**Screening films with (001) faces that contain oxygen for a target ionisation energy**

This search covers 10 films with (001) faces that contain oxygen, and the aim is an ionisation energy of 7.821 eV within 0.090 eV. Candidates are calculated one by one with PBEsol in VASP.

For each candidate, the mean nearest-neighbour distance is already known from earlier calculations:

| candidate | crystal structure | film | mean nearest-neighbour distance (Å) |
|---|---|---|---|
| HfPbO3(001) | Pnma | 8.7 Å | 2.101 |
| Al2SiO5(001) | Cmcm | 13.6 Å | 1.770 |
| ZrO2(001) | I4_1/amd | 13.3 Å | 2.067 |
| Ti2GeO6(001) | C2 | 5.9 Å | 1.701 |
| NbNO(001) | P2_1/c | 5.1 Å | 1.907 |
| YAsO4(001) | I4_1/a | 8.4 Å | 1.812 |
| ZnSnO3(001) | C2/m | 7.5 Å | 1.953 |
| Hf3TiO8(001) | Immm | 10.1 Å | 1.971 |
| Y2O3(001) | P-42_1c | 5.9 Å | 2.059 |
| MgSiO3(001) | C2/m | 5.5 Å | 1.691 |

Earlier results for films with (001) faces that contain oxygen show that those with a larger mean nearest-neighbour distance mostly have a lower ionisation energy, and this guides the choice.

The first candidate is NbNO(001), with an ionisation energy of 6.859 eV. Since the result is below the target, the next candidate has a smaller mean nearest-neighbour distance. The choice is Al2SiO5(001) (1.770 Å), which gives 7.846 eV. With 7.846 eV, Al2SiO5(001) meets the target of 7.821 eV, after two runs.